## Dependence of the mean nearest-neighbour distance of GaIn7Sb8 (P-4m2) on the strain along [110] under uniaxial stress

The question here is which strain along [110] under uniaxial stress gives GaIn7Sb8 (P-4m2) a mean nearest-neighbour distance of 2.7845 Å, within 0.0004 Å. It is answered by a series of PET-MAD-S 1.6+D3(BJ) calculations in UPET. Calculations are available only at the settings -1.6, -0.8, 0, +0.8 and +1.6 %.

The initial run is made at 0 % and gives 2.7882 Å.
It is established that stretching a crystal usually moves its atoms apart. Since the value so far is too high, the search moved to -0.8 %, where the calculation gave 2.7863 Å.
From the last two runs, a linear estimate puts the target at roughly -1.56 %. At -1.6 %, the nearest setting available, the result is 2.7843 Å.
The result falls within the tolerance, which ends the search after three runs.